This section looks for the biaxial strain in the (0001) plane that gives TiFe3O6 (R3) a volume per atom of 10.19 Å³, allowing a tolerance of 0.02 Å³. The calculations were carried out with PBE in VASP 6.6.1. It should be said that runs could only be carried out at -1, 0, +1 and +2 %, and no intermediate settings were considered.

Starting at 0 % gives a value of 10.30 Å³. It is known that stretching a crystal usually gives it more volume. As the result up to this point was too high, this pointed towards -1 %, which gave 10.19 Å³. This lies close enough to the target of 10.19 Å³, and the search was therefore stopped after two runs.